# Tuning the phonon-limited hole mobility at 300 K across the stress of BP (zinc blende) by strain along [111] under uniaxial stress

For BP (zinc blende), the question was at which strain along [111] under uniaxial stress its phonon-limited hole mobility at 300 K across the stress would equal 1850 cm²/(V s), to within 60 cm²/(V s). Runs with PBEsol in Quantum ESPRESSO 7.5 were made to answer it. For the mobility, the bands were fitted to HSE06 in VASP, and the electron–phonon couplings come from a GGA in Quantum ESPRESSO. Runs were possible at -1, 0, +1 and +2 % and at no intermediate or further settings.

The first value obtained, at 0 %, was 1020 cm²/(V s). The value was too low. Since one run alone did not show which way to go, a second run followed at +1 %, giving 1821 cm²/(V s). The result lay within the tolerance of the target, so the search for 1850 cm²/(V s) was complete after two runs.